**Finding the biaxial strain in the (0001) plane that gives TaN (P-62m) a chosen density**

The question is which biaxial strain in the (0001) plane brings the density of TaN (P-62m) to 15.097 g/cm³, within 0.060 g/cm³. Calculations with PET-OMAD-S in UPET 0.3.1 answer it. Runs are possible only at -3, -1.5, 0, +1.5 and +3 %.

At 0 %, the first result is 14.396 g/cm³.

So far the result is too low. Since stretching a crystal usually lowers its density, the next setting is -3 %. It gave 15.062 g/cm³. The value falls inside the tolerance. The search took two runs in all.